## Finding the share of Zr replaced by Sn that gives Zr2Si2SO7 (Cm) a chosen lattice parameter a

The goal is the share of Zr replaced by Sn at which Zr2Si2SO7 (Cm) has a lattice parameter a of 9.377 Å, to within 0.010 Å. Each run uses PBE in VASP 6.6.1. Calculations can be done for 0, 25, 50, 75 and 100 % and for no other setting.

We start at 75 % and get 9.236 Å.

The result lies below the target. Which way to move is not yet clear, so a second run follows at 50 %. It gives 9.305 Å.

Assuming a straight line through the last two runs, the target falls at about 24 %. The nearest setting, 25 %, gives 9.372 Å.

This is within the tolerance. The search ends.